Here we look for the share of Cl replaced by Br at which the formation energy of HgGeCl6 (single layer) equals -0.7829 eV/atom, within 0.0080 eV/atom, based on PBEsol calculations in GPAW 26.7.0. Runs are available only at the following settings: 0, 16.7, 50, 83.3 and 100 %.

A first run at 50 % yields -0.7036 eV/atom. Since the result lies above the target and one run says nothing about the trend, a second run is made at 0 %. It yields -0.7847 eV/atom. That is within the tolerance, so the search ends here.